### CrSi2 (P6_222): adjusting pressure to reach a target lattice parameter c

At which pressure does the lattice parameter c of CrSi2 (P6_222) reach 6.3250 Å, within 0.0020 Å? We answer this with r2SCAN calculations in GPAW 26.7.0. We can only run the calculations at 0, 1.5, 3 and 4.5 GPa.

At 3 GPa, the first result is 6.2992 Å. The value so far is too low. Since pressure usually shortens the lattice parameters, we move to 0 GPa, which gives 6.3249 Å. The value lies within the tolerance of the target, so no further runs are needed.